I searched 8 crystals that contain copper for a density of states near the Fermi level of 0.26 states/eV per atom, allowing 0.02 states/eV per atom either way, calculating one candidate at a time with PBE+D4 in VASP. All structures come from an earlier relaxation with PBE, and I used them as they were. Here are the candidates with their mean atomic mass, which I had before the search.

```
candidate  structure  mean atomic mass (u)
CuSe       NiAs type                    71
CuSe        wurtzite                    71
ZnCd2CuO4         Pm                    52
AlCu3           Pmmn                    54
Na2CuSbO4      P-6m2                    37
Al2CuAg         Imm2                    56
ZnCuSeS         P3m1                    60
Cu3Sb           Pmmn                    78
```

For crystals that contain copper, the earlier data suggest a pattern: the mean atomic mass and the density of states near the Fermi level mostly rise together. So when I needed a higher density of states near the Fermi level, I looked at candidates with a higher mean atomic mass.

I calculated ZnCd2CuO4 first. The result was 0.42 states/eV per atom. To bring the value down, I turned to a crystal with a lower mean atomic mass. That was Na2CuSbO4, at 37 u, which gave 0.24 states/eV per atom. That matches the target of 0.26 states/eV per atom within the tolerance, which makes this crystal the one sought. The search took two runs.